At which biaxial strain in the (001) plane does Al2PtIr (P4/mmm) have a density of 12.681 g/cm³? A deviation of up to 0.007 g/cm³ is accepted. The search uses PBE calculations run in VASP. No runs can be made at settings other than 0, +1, +2 and +3 %.

The first setting is 0 %. It yields 12.824 g/cm³.

The last result was too high. It follows from physics that stretching a crystal usually lowers its density. The search accordingly proceeds to +2 %. The run gives 12.701 g/cm³.

The last change helped but fell short. The next setting, +3 %, lies further in the same direction. It gives 12.677 g/cm³.

This lies within the tolerance. The search ends after three runs.